### Finding the biaxial strain in the (100) plane that gives La3In4Cl (I4/mcm) a target volume per atom

The goal is a volume per atom of 25.89 Å³, within 0.08 Å³, for La3In4Cl (I4/mcm), and the setting we vary is the biaxial strain in the (100) plane. All runs use PBEsol in VASP 6.6.1. Runs are only possible at the following settings: -4.5, -3, -1.5 and 0 %.

A first run at 0 % comes out at 27.05 Å³.

Our current value is too high. Physics points the way here: stretching a crystal usually gives it more volume. Following that, we moved to -1.5 % and obtained 26.47 Å³.

Fitting a straight line through the two most recent results gives about -3.0 %, and the nearest setting, -3 %, yields 25.93 Å³.

With that, the result sits within the tolerance of the target, and the search closes after three runs.